Using SevenNet-0 in SevenNet, I calculate the maximum zone-centre phonon frequency without LO shift of one candidate at a time, looking among 10 crystals of three elements for a value of 499 cm⁻¹ within 10 cm⁻¹. Below, I list the known mean atomic mass of every candidate.

```json
[
  {"candidate": "Ag2SnF6", "structure": "P-31m", "mean atomic mass (u)": 49.83},
  {"candidate": "CuPSe2", "structure": "R3m", "mean atomic mass (u)": 63.12},
  {"candidate": "CoPd3Si8", "structure": "Pm-3m", "mean atomic mass (u)": 50.24},
  {"candidate": "Ca3In2Sb4", "structure": "Pnnm", "mean atomic mass (u)": 92.99},
  {"candidate": "ScIrSi3", "structure": "I4mm", "mean atomic mass (u)": 64.29},
  {"candidate": "Sr2IN", "structure": "R-3m", "mean atomic mass (u)": 79.04},
  {"candidate": "YZrPt2", "structure": "Amm2", "mean atomic mass (u)": 142.57},
  {"candidate": "WSiC2", "structure": "P-4m2", "mean atomic mass (u)": 58.99},
  {"candidate": "ZrNiSi2", "structure": "Pmn2_1", "mean atomic mass (u)": 51.52},
  {"candidate": "Fe2PdPt", "structure": "Pmmm", "mean atomic mass (u)": 103.30}
]
```

Earlier results for crystals of three elements show that those with a higher mean atomic mass mostly have a lower maximum zone-centre phonon frequency without LO shift. I use this to guide the choice.

1. The search begins with ZrNiSi2, with a maximum zone-centre phonon frequency without LO shift of 373 cm⁻¹.
2. Below the target, so the next candidate should have a lower mean atomic mass. Ag2SnF6, at 49.83 u, gives 492 cm⁻¹.

This is the crystal I was looking for, so the search ends here.